For YbMg2BiSb (P3m1), the strain along [0001] under uniaxial stress is varied until the density comes to 6.34 g/cm³, within 0.01 g/cm³. The calculations use PBE in VASP. Only the settings -2.25, -1.5, -0.75 and 0 % are available for runs.

A first calculation at 0 % yields 6.25 g/cm³. Because stretching a crystal usually lowers its density, a value that is too low calls for a move toward -1.5 %. That run gives 6.31 g/cm³. A straight line through the last two runs reaches the target at about -2.25 %. The nearest available setting is -2.25 %, which gives 6.34 g/cm³. That meets the target of 6.34 g/cm³. Search complete.